**Screening crystals that contain magnesium by band gap**

Looking for a band gap of 2.9 eV within 0.1 eV among 10 crystals that contain magnesium, calculating one candidate at a time with PBE in CP2K. Before these calculations, all structures had been relaxed with PBEsol.

The mean atomic mass of each candidate is already known:

```
candidate	structure	mean atomic mass (u)
MgZnHgSe3	P3m1	88
MgZnGe2O6	R3	33
MgNi2P	Pnma	43
Mg4TeS3	P3m1	40
Mg2ZnCdS4	P4mm	44
Mg5ZnO6	C2/m	24
MgZnHgS3	P3m1	64
Mg2AgSn2	I4_1/amd	79
MgS	P6_3mc	28
MgZn3Te4	Pm	91
```

Among crystals that contain magnesium, a higher mean atomic mass mostly goes with a smaller band gap in earlier results. We use that to guide the choice. The first run is MgS, giving 3.5 eV. The last result is above the target, so the search moves to a higher mean atomic mass. Mg4TeS3, with 40 u, gives 1.2 eV. A straight line through the last two results puts the target at a mean atomic mass of about 31 u. Of those left, MgZnGe2O6 (33 u) is closest, and it gives 2.9 eV. This is the crystal we were looking for, found after three runs.